**The thickness of a film with (110) faces at which Li3PSe2S2 (Fmm2) reaches the target electron affinity**

The task is to determine the thickness of a film with (110) faces that brings the electron affinity of Li3PSe2S2 (Fmm2) to 3.77 eV ± 0.03 eV, by calculations with PBE in CP2K. No setting other than 5.8, 8.7, 11.6 and 14.4 Å is available for a run.

Starting at 11.6 Å, the calculation returns 3.87 eV. A second point is needed, as the first is too high and says nothing about the trend. At 14.4 Å the value is 3.95 eV. The change was in the wrong direction. A run at 5.8 Å, on the other side, gives 3.32 eV. With the target between the values at 5.8 Å and 11.6 Å, the search moves to 8.7 Å, which gives 3.76 eV. The search ends here, after four runs. The result is within the tolerance.